The lattice parameter a of ScZrInCo2 (Cmmm) is to be brought to 9.60 Å, within 0.01 Å, by a suitable choice of pressure. The calculations use LDA in VASP. Calculations can be run only at the settings 0, 2.5, 5 and 7.5 GPa, so the answer has to be taken from among these values.

Starting at 0 GPa, the calculation gives 9.66 Å. Here the value is too high, and pressure usually shortens the lattice parameters. This points to 5 GPa as the next setting, which yields 9.60 Å. This meets the target of 9.60 Å within the tolerance, and no further runs are needed.